### Selecting from crystals that contain boron a crystal with a chosen band gap

The task is to find which of 10 crystals that contain boron has a band gap of 1.41 eV, within 0.06 eV. The band gap is calculated with LAK in VASP, one candidate at a time. A word on the structures: they were relaxed with r2SCAN before the calculations reported here. For every candidate the mean atomic mass is already known, and the table below lists it.

```
candidate  structure  mean atomic mass (u)
ScGaBN3        P-3m1                 27.92
InBAsN           R3m                 53.64
Ta4BC           I422                124.44
Cr5SiB2       I4/mcm                 38.71
BSi2As         I-42d                 35.48
Al2B3P2N3         Cm                 19.04
GaInB2As4     P4/mmm                 63.23
Zn2AgBO4       I-42m                 39.18
LiBO2         P2_1/c                 12.44
B6AsN5            Cm                 17.48
```

In earlier results for crystals that contain boron, the crystals whose mean atomic mass is higher mostly have a band gap that is smaller. This trend guides the choice.

1. We begin with Cr5SiB2 and obtain 0.00 eV.
2. The value falls short, so we pick LiBO2, whose mean atomic mass is lower at 12.44 u. It yields 6.30 eV.
3. A linear estimate from the last two results places the target near a mean atomic mass of 32.83 u. The closest candidate left is BSi2As, with 35.48 u. It yields 0.61 eV.
4. The two latest results, taken on a straight line, point to a mean atomic mass of roughly 32.24 u. We choose ScGaBN3, whose mean atomic mass of 27.92 u is the nearest remaining, and obtain 1.03 eV.
5. A straight line through the last two points meets the target at a mean atomic mass of about 21.08 u. The nearest candidate left, Al2B3P2N3 with 19.04 u, gives 1.38 eV.

Since the result is within the tolerance, the search has found its crystal.